Setting the biaxial strain in the (001) plane so that CrRh3 (Cu3Au type) has the required Sommerfeld coefficient

Problem: at which biaxial strain in the (001) plane does the Sommerfeld coefficient of CrRh3 (Cu3Au type) reach 6.891 mJ/(K²·mol of atoms), to within 0.060 mJ/(K²·mol of atoms)? This is answered by calculations with PBEsol+DMFT in w2dynamics. All structures were first relaxed using PBEsol. The calculations assume a paramagnet at 600 K. The available settings are -2, -1, 0, +1 and +2 %. Runs cannot be performed anywhere else.

We start at 0 % and obtain 7.459 mJ/(K²·mol of atoms).

Too high, but the direction cannot be judged from one point. A second run at -1 % gives 7.069 mJ/(K²·mol of atoms).

Continuing in the same direction, at -2 % the result is 6.786 mJ/(K²·mol of atoms).

The target of 6.891 mJ/(K²·mol of atoms) falls between the results for -2 % and -1 %, which are adjacent settings, yet neither result is within the tolerance. We therefore report the closest, -2 %, at 6.786 mJ/(K²·mol of atoms). Linear interpolation between the two places the target at roughly -1.6 %.

The following table sets out each run in turn, in the order in which the calculations were made.

| strain (%) | Sommerfeld coefficient γ (mJ/(K²·mol of atoms)) |
|---|---|
| 0 | 7.459 |
| -1 | 7.069 |
| -2 | 6.786 |